We want to find the thickness of a hydrogen-capped film with (110) faces at which SnC (zinc blende) has a band gap of 2.53 eV, give or take 0.02 eV. To get there, we run HSE06@PBE in GPAW 26.7.0. The structures themselves were relaxed beforehand with PBEsol. We can only run it at 5.3, 7.1, 8.9 and 10.7 Å, so those are the settings to pick from.

First try: 7.1 Å, which gives 2.91 eV. That's too high, and from one run we can't tell which way to go, so we try 10.7 Å. It gives 2.48 eV. The target lies between the results at 7.1 Å and 10.7 Å, so we try 8.9 Å, which sits between them. It gives 2.52 eV. That lands inside the tolerance around the target of 2.53 eV, so we stop.